Tuning the Fermi velocity of MoP (WC type) through the biaxial strain in the (0001) plane

To find out at which biaxial strain in the (0001) plane the Fermi velocity of MoP (WC type) equals 6.12 ×10⁵ m/s to within 0.07 ×10⁵ m/s, a series of WC calculations was run in Elk. Before these calculations, the structures of the crystals had been relaxed with a different method, PBEsol. Only the settings -1.2, 0, +1.2 and +2.4 % were available for the runs.

The first run, at 0 %, gives 6.28 ×10⁵ m/s. Since the value is too high and a single run cannot tell which direction to move in, a second run at +2.4 % was needed, and it gives 5.54 ×10⁵ m/s. The target lies between the results at 0 % and +2.4 %, so the next run was made at +1.2 %, between the two, and it gives 5.92 ×10⁵ m/s. Neither 0 % nor +1.2 % meets the tolerance, although the target of 6.12 ×10⁵ m/s lies between their results and the two settings are neighbours. The closest result is 6.28 ×10⁵ m/s, from 0 %. Drawing a straight line between both results gives about +0.5 % for the target.